Minimum direct gap among crystals of three elements

This entry searches 9 crystals of three elements for a minimum direct gap of 4.0 eV, allowing a deviation of 0.1 eV. Each candidate is calculated separately with PW91 in GPAW. These calculations start from structures that had been relaxed with PBEsol.

Each candidate is listed below with its mean atomic mass, a quantity already known:

| candidate | structure | mean atomic mass (u) |
|---|---|---|
| BaSnO3 | cubic perovskite | 61 |
| LiAsO3 | R-3c | 26 |
| Y3AlO6 | Cm | 39 |
| CaCO3 | Pnma | 20 |
| Si2GeO6 | C2 | 25 |
| Hf3TiO8 | Cmmm | 59 |
| Pb2TeS | R-3m | 144 |
| Zr3TiO8 | C222 | 37 |
| AlGa3Sb4 | Cm | 90 |

Among crystals of three elements, a higher mean atomic mass has generally gone together with a smaller minimum direct gap in earlier results, and the search makes use of this.

AlGa3Sb4 is calculated first and gives 0.2 eV. The value lies below the target. The search therefore turns to CaCO3, whose mean atomic mass of 20 u is lower, and obtains 4.2 eV. According to a linear estimate, a mean atomic mass of approximately 24 u should meet the target. The nearest of the remaining crystals is Si2GeO6, whose mean atomic mass is 25 u, and the calculation gives 5.0 eV. This runs counter to the guiding tendency: Si2GeO6 is further from the target than before. The mean atomic mass accounts for the result only in part, and the search continues. Since the value is too high, Y3AlO6 is calculated next, its mean atomic mass (39 u) being higher. The result is 4.1 eV. Since this result is within the tolerance, the crystal in question is the one looked for.